At which biaxial strain in the (0001) plane does the volume per atom of EuPbS2 (R-3m) come to 25.821 Å³, within 0.060 Å³? We answer this with SevenNet-l3i5 calculations in SevenNet 0.13.0. Runs are available at -4.5, -3, -1.5 and 0 % and at no other setting.

The first run, at 0 %, gives 26.615 Å³.

The value so far is too high. Since stretching a crystal usually gives it more volume, the search moves to -3 %, which gives 25.805 Å³. With this the search reaches 25.821 Å³ within the tolerance and stops.